The aim is the pressure that brings the lattice parameter c of MoSi2 (I4/mmm) to 7.77 Å within 0.01 Å. The calculations use PET-OMAD-S in UPET. Calculations are available only at 0, 5, 10 and 15 GPa.

At 10 GPa, the first calculation yields 7.73 Å. It is known that pressure usually shortens the lattice parameters. As the result was too low, the search moved to 0 GPa and obtained 7.83 Å. A straight line through the two most recent points meets the target near 6.0 GPa. The run at 5 GPa, the nearest possible setting, yields 7.77 Å. With 7.77 Å at 5 GPa, the target is met after three runs.

All runs are collected in the table below, in the order of execution.

```
pressure (GPa)  c (Å)
10               7.73
0                7.83
5                7.77
```